Goal: find a crystal among 8 films that contain tellurium with an ionisation energy of 4.6 eV ± 0.1 eV. Each candidate gets its own PBE+D3 run in CP2K 2026.2. All structures come from an earlier relaxation with PBEsol.

The table lists the band gap of each candidate, known from previous calculations.

| candidate | crystal structure | film | band gap (eV) |
|---|---|---|---|
| CdHgTeSe(11-20) | R3m | 6.7 Å | 1.14 |
| Zn3Cd2Te2S3(11-20) | R3m | 6.1 Å | 1.91 |
| ZnHg2Te2S(010) | Imm2 | 6.6 Å | 0.60 |
| Zn2Cd2TeSe3(010) | Cm | 6.3 Å | 1.86 |
| Cd2TeSe(11-20) | R3m | 8.9 Å | 1.42 |
| Mg2Zn2TeSe3(11-20) | – | 8 Å, Te at the surface | 2.21 |
| Hg6Te5Se(010) | Cm | 6.8 Å | 0.78 |
| HgTe(100) | zinc blende | 4.6 Å | 1.69 |

The choice leans on earlier results for films that contain tellurium, where a larger band gap has mostly meant a higher ionisation energy. The first run is for CdHgTeSe(11-20): 5.1 eV. That's too high, so next is a crystal with a smaller band gap: ZnHg2Te2S(010), at 0.60 eV. It gives 4.6 eV. That is the one. Finished after two runs.